Which of the crystals of space group P-1 has the wanted formation energy

Among 12 crystals of space group P-1, find one with a formation energy of -0.802 eV/atom to within 0.090 eV/atom. Each candidate needs its own r2SCAN calculation in VASP. The mean atomic mass of each candidate is known in advance. Here it is.

```
candidate   mean atomic mass (u)
V2GaInO8                      35
CuWSe4                        94
ZrHfSi4                       64
ZrHfGe2O8                     45
AlAuPt2F12                    53
PdPtAs4                      100
TiSi2GeO8                     25
BaGe2O5                       45
Pt4Se3S                      131
Rb4GeO4                       53
Pb8Te6SeS                    158
TaNbV2Se8                     84
```

We use a rule from earlier results for crystals of space group P-1. A higher mean atomic mass usually comes with a higher formation energy. This guides the choice.

First up is TiSi2GeO8, with a result of -2.712 eV/atom. The result is below the target. We move to PdPtAs4, with a higher mean atomic mass of 100 u. Its result is -0.395 eV/atom. A straight line through the last two results puts the target at a mean atomic mass of about 87 u. Of the candidates left, TaNbV2Se8 comes nearest, at 84 u, and it gave -0.803 eV/atom. This is the crystal we were looking for.